We wanted to find the share of N replaced by As at which GaN (wurtzite) had a volume per atom of 11.527 Å³, give or take 0.600 Å³. For that we ran PBEsol in VASP. Only the settings 0, 16.7, 66.7, 83.3 and 100 % are admissible for the calculations.

To begin with we ran at 66.7 %, and the result was 18.051 Å³.
The value so far was too high. One point could not tell us the direction, so a second run at 83.3 % was needed, and it gave 20.315 Å³.
From the last two runs, a linear estimate gave about 19 %. We could not run exactly there, so we took 16.7 % and got 12.834 Å³.
A straight line through the last two runs reached the target at about 5 %. The nearest setting available was 0 %, and it gave 11.358 Å³.
That was within the tolerance, so we stopped there.